## Finding the pressure at which Mo (bcc) reaches a target volume per atom

The target for Mo (bcc) is a volume per atom of 14.88 Å³, within 0.02 Å³. The setting to find is the pressure, and PBEsol calculations in Quantum ESPRESSO 7.5 are used for it. Only a fixed set of settings can be run here: 0, 2, 4, 6 and 8 GPa.

The first run, at 0 GPa, gives 15.28 Å³. So far the result is too high. We know that pressure lowers the volume per atom. That points to 4 GPa, which gives 15.07 Å³. A linear estimate from the last two points puts the target near 7.6 GPa. We run the closest available setting, 8 GPa, and get 14.88 Å³. That is within the tolerance, so the search stops here.